Our question is this: which biaxial strain in the (0001) plane brings the Poisson's ratio of NaYSe2 (R-3m) to 0.2466, to within 0.0008? To find out, we run calculations with PBEsol in Quantum ESPRESSO. The available settings are -2.4, -1.6, -0.8 and 0 %, and runs can only be done at these values.

For a start, we try 0 %, which gives 0.2362.

Here is what we know so far: the first run used the end of the range, and its value is too low. The remaining settings all lie on one side of it. Trying −1.6 % next, we get 0.2468.

That is close enough to the target of 0.2466, so the search stops here after two runs.

For exactly 0.2466, interpolation between the runs gives a setting of about −1.570 %.